The mean nearest-neighbour distance of NbW (Cmmm) is to be brought to 2.6872 Å, within 0.0030 Å, by adjusting the thickness of a film with (100) faces. Each run is an LDA calculation in VASP 6.6.1. Results can be obtained at 6.4, 8, 9.6 and 11.2 Å and at no other setting.

The search begins at 9.6 Å, which gives 2.6783 Å. With the value too low and only one run available, the direction is unknown, and a second run at 8 Å returns 2.6553 Å. The previous step led away from the target. Reversing direction, a run at 11.2 Å yields 2.6854 Å. This falls within the tolerance of the target, so the search ends.

Table of runs, in order of execution:

| thickness (Å) | mean nearest-neighbour distance (Å) |
|---|---|
| 9.6 | 2.6783 |
| 8 | 2.6553 |
| 11.2 | 2.6854 |